**Required shear strain between [0001] and [11-20] for a given mean nearest-neighbour distance of LiTaO3 (R3c)**

The question is at which shear strain between [0001] and [11-20] the mean nearest-neighbour distance of LiTaO3 (R3c) reaches 1.949 Å, within 0.001 Å. I answer it with SevenNet-l3i5 calculations in SevenNet. For this check, calculations are possible at 0, +1.12, +2.25 and +3.38 % only, and I cannot add intermediate settings.

At 0 % the result is 1.960 Å. The first run was at the end of the setting range, and its value was too high. With only one direction left, I moved to +2.25 %, which gave 1.952 Å.

The straight line through the last two results meets the target at about +3.1 %. At +3.38 %, the closest setting, the result is 1.948 Å. That meets the target within tolerance. I ended the search after three runs.